Finding the right mean nearest-neighbour distance among crystals that contain tungsten

Here we search 13 crystals that contain tungsten for a mean nearest-neighbour distance of 1.88 Å. The tolerance is 0.03 Å. We calculate one candidate after the other with PET-OMat-S in UPET 0.3.1.

We do not need to calculate the mean atomic mass. It is known for all candidates:

| candidate | mean atomic mass (u) |
|---|---|
| WMo2TeO12 (P4) | 43.46 |
| Rb2WCl6 (Fm-3m) | 63.05 |
| Ta3W2 (I4/mmm) | 182.11 |
| Ta2W2Mo (I4mm) | 165.11 |
| Ta3WN4 (P2/m) | 97.84 |
| CaWO4 (I4_1/a) | 47.99 |
| Cr3Ga2W3 (Pmm2) | 105.87 |
| MnZnW (Ama2) | 101.39 |
| Au7W (Fm-3m) | 195.33 |
| W2Mo (Immm) | 154.54 |
| AgW2 (CdI2 type) | 158.52 |
| WGeO4 (P4/mmm) | 53.41 |
| Al4Co2WMo (Pmm2) | 63.20 |

Among crystals that contain tungsten, a higher mean atomic mass mostly goes with a larger mean nearest-neighbour distance, according to earlier results. That helps us pick the next candidate.

Our first calculation is for MnZnW. It gives 2.42 Å. That is too high. So next we pick a crystal with a lower mean atomic mass: WMo2TeO12, at 43.46 u. It gives 1.87 Å. This is the crystal we were looking for.